### Screening crystals that contain germanium by their maximum zone-centre phonon frequency without LO shift

Here we search 11 crystals that contain germanium for one with a maximum zone-centre phonon frequency without LO shift of 346 cm⁻¹, accepting a deviation of 30 cm⁻¹. The calculations, made one candidate at a time, use CHGNet 0.3.0 in the chgnet package. We start from earlier calculations, which provide the volume per atom of each candidate. The following table summarizes them.

```json
[
  {"candidate": "NbGe", "structure": "zinc blende", "volume per atom (Å³)": 25.46},
  {"candidate": "SiGe", "structure": "zinc blende", "volume per atom (Å³)": 22.13},
  {"candidate": "ZrHfGe2O8", "structure": "C222", "volume per atom (Å³)": 12.78},
  {"candidate": "Ni3GeS4O", "structure": "P-6m2", "volume per atom (Å³)": 15.38},
  {"candidate": "GeSnO4", "structure": "Cmmm", "volume per atom (Å³)": 11.17},
  {"candidate": "PtGe", "structure": "zinc blende", "volume per atom (Å³)": 22.49},
  {"candidate": "Ge2TeS", "structure": "Pm", "volume per atom (Å³)": 25.44},
  {"candidate": "Si3Ge5", "structure": "P-43m", "volume per atom (Å³)": 22.59},
  {"candidate": "GeO2", "structure": "rutile", "volume per atom (Å³)": 9.74},
  {"candidate": "CsGeI3", "structure": "cubic perovskite", "volume per atom (Å³)": 43.57},
  {"candidate": "GeSnTeS", "structure": "R3m", "volume per atom (Å³)": 26.53}
]
```

For crystals that contain germanium, earlier results suggest a simple rule: where the volume per atom is larger, the maximum zone-centre phonon frequency without LO shift is mostly lower. We let this rule guide the search. For the first run we choose CsGeI3, and obtain 61 cm⁻¹. Because this is too low, the next run is for GeSnTeS, a crystal with a smaller volume per atom (26.53 Å³). It yields 151 cm⁻¹. The result falls short of the target. Following the rule of thumb, we move to a smaller volume per atom and calculate SiGe, whose volume per atom is 22.13 Å³. The result is 238 cm⁻¹. The last two results define a straight line, which reaches the target at a volume per atom of approximately 16.67 Å³. The remaining candidate nearest to this is Ni3GeS4O, with 15.38 Å³, and it gives 911 cm⁻¹. After four runs, the search can be brought to a close. The results so far, read together with the guiding rule, place the volume per atom of the wanted crystal between 15.38 Å³ and 22.13 Å³. None of the candidates not yet tried lies in this interval. The nearest value obtained was that of SiGe, at 238 cm⁻¹.